The target is a density of 7.369 g/cm³, within 0.400 g/cm³, and the candidates are 14 crystals of two elements. Calculations with vdW-DF3-opt2 in Quantum ESPRESSO are run for one of them at a time.

The table below lists the known mean atomic mass of each candidate.

```
candidate	structure	mean atomic mass (u)
SiO2	CdI2 type	20
BP	rock salt	21
TaV	P4/mmm	116
TaV	CsCl type	116
BAs	zinc blende	43
Mg2Si	antifluorite	26
Nb2Se5	C2/m	83
In2O3	R-3c	56
SiS2	CdI2 type	31
NiPt	CsCl type	127
CoGe2	I4/mcm	68
LiPd	CsCl type	57
GaN	wurtzite	42
Bi4Se3	R-3m	153
```

Among crystals of two elements, a higher mean atomic mass has mostly gone with a higher density in earlier results. We use this to decide which candidate to try. We start with SiO2, which gives 3.488 g/cm³. We are below the target, so we move to a higher mean atomic mass and take LiPd (57 u). The result is 7.253 g/cm³. With this crystal the target of 7.369 g/cm³ is met, and the search ends after two runs.